At which biaxial strain in the (001) plane does the band gap of Ga4AsP3 (P-4m2) reach 1.84 eV, within 0.01 eV? Calculations with HSE06@PBE in GPAW 26.7.0 answer this. The structures were not relaxed with the method used here. They were relaxed with LDA first. Results can be obtained at -2.4, -1.6, -0.8 and 0 % only.

A first calculation at 0 % yields 2.01 eV. The first run used a setting at one end of the range. Its value was too high. Only settings on one side remain. The next run uses -1.6 %. It gives 1.83 eV. This matches the target of 1.84 eV within the tolerance. The search stops here. Interpolation between the runs puts exactly 1.84 eV at about -1.511 %.